Searching among films that contain aluminium for a set value of band gap

Among 14 films that contain aluminium, which one has a band gap of 1.210 eV? The tolerance is 0.070 eV. Candidates are calculated one after another with PBEsol in VASP 6.6.1. For each candidate, the mean nearest-neighbour distance is already available from earlier calculations. These values are collected in the following table.

<table>
<tr><th>candidate</th><th>crystal structure</th><th>film</th><th>mean nearest-neighbour distance (Å)</th></tr>
<tr><td>Al2Cu(111)</td><td>antifluorite</td><td>9.9 Å</td><td>2.4577</td></tr>
<tr><td>Al2Ga3As2P3(100)</td><td>Imm2</td><td>3.9 Å</td><td>2.3167</td></tr>
<tr><td>AlAgO2(010)</td><td>Pna2_1</td><td>10.3 Å</td><td>1.8745</td></tr>
<tr><td>ScAlP2(11-20)</td><td>P3m1</td><td>8.0 Å</td><td>2.3769</td></tr>
<tr><td>AlGa2In2As5(11-20)</td><td>R3m</td><td>4.1 Å</td><td>2.4583</td></tr>
<tr><td>GaAlSb2(010)</td><td>Cm</td><td>5.5 Å</td><td>2.8373</td></tr>
<tr><td>AlPd(110)</td><td>CsCl type</td><td>8.6 Å</td><td>2.5715</td></tr>
<tr><td>AlCuAg(100)</td><td>C2/m</td><td>19.7 Å</td><td>2.6265</td></tr>
<tr><td>AlInSbP(11-20)</td><td>P3m1</td><td>6.4 Å</td><td>2.4641</td></tr>
<tr><td>AlAs(001)</td><td>Pa-3</td><td>10.4 Å</td><td>2.4152</td></tr>
<tr><td>Al2CuPt(001)</td><td>P2_1</td><td>4.8 Å</td><td>2.4597</td></tr>
<tr><td>GaAl3N4(100)</td><td>Pmn2_1</td><td>7.8 Å</td><td>1.8491</td></tr>
<tr><td>AlSb(10-10)</td><td>wurtzite</td><td>11.3 Å</td><td>2.6414</td></tr>
<tr><td>Al2CoCu(110)</td><td>P4/mmm</td><td>4.0 Å</td><td>2.4705</td></tr>
</table>

Among films that contain aluminium, a larger mean nearest-neighbour distance mostly goes with a smaller band gap. The search uses this rule to choose the next candidate.

The calculation for Al2CoCu(110) comes first. It yields 0.000 eV. The target is higher than this result. A candidate with a smaller mean nearest-neighbour distance is therefore chosen. GaAl3N4(100), at 1.8491 Å, gives 2.464 eV. This is too high. A crystal with a larger mean nearest-neighbour distance is next: Al2Ga3As2P3(100), with 2.3167 Å. It gives 1.751 eV. The result exceeds the target. So we choose Al2CuPt(001), whose mean nearest-neighbour distance is larger at 2.4597 Å. Its result is 0.000 eV. A straight line through the last two results puts the target at a mean nearest-neighbour distance of about 2.3609 Å. Of the crystals left, ScAlP2(11-20) comes nearest with 2.3769 Å, and it gives 1.358 eV. From a linear estimate through the last two points, the target lies at a mean nearest-neighbour distance of about 2.3859 Å. AlAs(001), at 2.4152 Å, comes closest and returns 1.177 eV. This is the crystal that was looked for. No further candidates need to be checked.